This part records a search among 14 crystals of 5 elements for a density of 6.0 g/cm³, within 0.5 g/cm³. Each candidate was calculated on its own with PBE+D3(BJ) in the unnamed code.

Here are the candidates with their mean atomic mass, which I had before the search.

| candidate | mean atomic mass (u) |
|---|---|
| NiPdIrWMo (P3m1) | 127.4 |
| H4C6NClO2 (P1) | 11.3 |
| HgH4C4N2Cl2 (P-1) | 27.0 |
| RbCdCO3F (P-6m2) | 39.6 |
| H14C4N10Cl2O (P1) | 9.3 |
| CdH4C4N2Cl2 (P-1) | 20.3 |
| CdH4C4N2Cl2 (C2/m) | 20.3 |
| NiPdIrWMo (Cm) | 127.4 |
| KSrHfNbO6 (F-43m) | 49.4 |
| HgH4C4N2Cl2 (C2/m) | 27.0 |
| NaSrHfNbO6 (F-43m) | 47.8 |
| MgPH6NO5 (Pmn2_1) | 11.1 |
| Hf2Pd2Se2Br2O3 (P1) | 85.1 |
| PH12C6SN3 (R3m) | 8.2 |

Among crystals of 5 elements, the earlier calculations mostly pair a higher mean atomic mass with a higher density. I applied this rule only to crystals of 5 elements when choosing the next candidate.

The search began with HgH4C4N2Cl2 (C2/m), which gave a density of 3.4 g/cm³. The result was below the target, so the next run was KSrHfNbO6, with its higher mean atomic mass of 49.4 u. It gave 6.1 g/cm³. This crystal is the one I was looking for, so the search ends here.